A crystal with a set Young's modulus among crystals that contain indium

Which of 9 crystals that contain indium has a Young's modulus of 68 GPa, within 9 GPa? Young's modulus is calculated one candidate at a time with PET-OMAD-S in UPET 0.3.1.

From earlier calculations, the candidates have the following formation energies.

| candidate | structure | formation energy (eV/atom) |
|---|---|---|
| Al2InSbP2 | P3m1 | -0.26 |
| Sc3InN4 | I4/mmm | -1.49 |
| GaInSb2 | R-3m | 0.02 |
| Y2Sc2InN5 | R3m | -1.52 |
| Al2In2Sb3As | Fmm2 | -0.13 |
| K2InAgCl6 | Fm-3m | -1.36 |
| GaIn2Te2Se | P3m1 | -0.31 |
| HfInAu | half-Heusler | -0.43 |
| In6AsP5 | Cm | -0.20 |

The choice is guided by earlier results for crystals that contain indium: where the formation energy is higher, the Young's modulus is mostly lower.

Run 1 is HfInAu, with Young's modulus at 147 GPa.

To bring the result down, GaInSb2 was tried, having a higher formation energy of 0.02 eV/atom. It gives 45 GPa.

Linear estimate from the last two results: formation energy about -0.08 eV/atom. Closest remaining is Al2In2Sb3As, at -0.13 eV/atom, giving 63 GPa.

It is within tolerance, so this is the crystal sought.